Find the biaxial strain in the (0001) plane that brings the in-plane stress of Si2GeSn2 (R3m) to 2.09 GPa within 0.20 GPa. Calculations use PBEsol in VASP. The runs are restricted to -2, -1, +1 and +2 %, and no other settings are available.

Starting at −2 %, the calculation gives −3.00 GPa. The value so far is too low. Since more stretching needs more tensile stress, the next setting to try is −1 %, which gives −1.46 GPa. A straight line through the two latest results meets the target near +1.3 %, so the next run is at +1 %: 1.36 GPa. The step was in the correct direction yet fell short, so we move further, to +2 %, and obtain 2.61 GPa. Between the neighbouring settings +1 % and +2 % the result passes 2.09 GPa, but neither comes within the tolerance. The best available is +2 %, giving 2.61 GPa. Drawing a straight line between the two results, the target would be reached at about +1.6 %.